Among 12 crystals of space group P3m1, we search for a shear modulus of 36.5 GPa, with a tolerance of 1.0 GPa. The shear modulus is calculated for one candidate after another, with MACE-MPA-0+D3(BJ) in MACE.

The following table gives the volume per atom of every candidate, taken from earlier calculations.

```
candidate,volume per atom (Å³)
Zr2Se3S,23.972
AlBN2,8.115
Ga8Te2Se3S3,24.952
In2TeSe,32.495
AlIn3Bi4,36.290
AlAgTe2,26.339
Sn3Se2S4,23.524
Al3AsP2,20.931
Mg2AsCl,22.743
MgZn4Cd3O8,13.658
MgZnCd2O4,14.207
CuSbPBr,21.075
```

For crystals of space group P3m1, earlier results show that the volume per atom and the shear modulus mostly move in opposite ways. So a larger volume per atom points to a lower shear modulus. I chose candidates with this in mind.

The search begins with MgZnCd2O4. Its shear modulus is 23.1 GPa.

The value is too low, so the next crystal needs a smaller volume per atom. We try MgZn4Cd3O8 (13.658 Å³) and get 26.7 GPa.

This is too low. So we pick a crystal with a smaller volume per atom: AlBN2, with 8.115 Å³. It gives 132.9 GPa.

The closest result was MgZn4Cd3O8's, at 26.7 GPa. It is still outside the range where the wanted crystal should be. That range is 8.115 Å³ to 13.658 Å³ for the volume per atom, based on the results so far and the search rule. No untried candidate falls inside it, so the search ends here.